The goal is to find, among 10 crystals of space group C2/m, one with a Young's modulus of 73 GPa ± 10 GPa. Each candidate is calculated with PET-OMAD-S in UPET.

For each candidate, the mean nearest-neighbour distance is already known from previous calculations:

```
candidate  mean nearest-neighbour distance (Å)
Y2Al2SiGe                                2.736
Cd8TeSe7                                 2.795
Sc4InN5                                  2.205
W6Mo                                     2.727
ZrHfTi2S8                                2.440
YSc4Al2N7                                2.154
NbW2Si6                                  2.620
HfMo5N6                                  2.154
Mg3ZnW4N8                                2.124
Zr3MoC4                                  2.253
```

The choice of candidate follows a trend seen in earlier results for crystals of space group C2/m: a larger mean nearest-neighbour distance mostly comes with a lower Young's modulus. The first candidate is W6Mo, with a Young's modulus of 305 GPa. Above the target, so the search turns to a larger mean nearest-neighbour distance. Cd8TeSe7, at 2.795 Å, yields 75 GPa. It is the crystal that was looked for, found after two runs.